We now use VASP and r2SCAN to find out at what pressure the minimum direct gap of Ag2O (Pn-3m) comes to 0.430 eV, allowing a tolerance of 0.010 eV. We are limited to a fixed set of settings here, namely 0, 3, 6 and 12 GPa, so no other values can be chosen.

Our first calculation is at 0 GPa. The result is 0.239 eV. As the first run was made at an end of the range and fell short, there is just one direction left to explore. Trying 6 GPa gives 0.339 eV. A straight line through the last two runs reaches the target at about 11.5 GPa. The nearest setting available is 12 GPa, which gives 0.431 eV. This is within the tolerance, so the search ends here.

The runs discussed above are collected in the table below, in the order in which they were carried out.

| pressure (GPa) | minimum direct gap (eV) |
|---|---|
| 0 | 0.239 |
| 6 | 0.339 |
| 12 | 0.431 |